## Finding a crystal with the wanted shear modulus among crystals of four elements

The goal is a shear modulus of 100.15 GPa, within 4.00 GPa, among 9 crystals of four elements. We calculate candidates one by one with SevenNet-0+D3(BJ) in SevenNet. Previous calculations supply the volume per atom for all candidates. We list them here.

```
candidate,volume per atom (Å³)
MgCdSn2O6 (R3),12.315
GaIn3Se3S (P3m1),27.485
PtSnSe2S2 (C2/m),21.973
LiAgAu2Br8 (P-1),26.192
KNa4LiSb2 (R-3m),28.578
SiGeSn2O8 (Pm),10.526
Cu2WP2Cl2 (Fmm2),21.872
Li2SiGeO5 (Cc),12.008
HfSiSn2O8 (C2/m),11.174
```

The choice of candidates follows earlier results for crystals of four elements, in which those with a larger volume per atom mostly show a lower shear modulus.

The first candidate is KNa4LiSb2, and its shear modulus comes out as 8.59 GPa.

This is too low, so we move to a crystal with a smaller volume per atom: SiGeSn2O8, with 10.526 Å³. It gives 104.24 GPa.

A straight line through the last two results puts the target at a volume per atom of about 11.298 Å³. Of the crystals left, HfSiSn2O8 comes nearest, with 11.174 Å³. It gives 98.22 GPa.

This crystal meets the target of 100.15 GPa, so the search ends after three runs.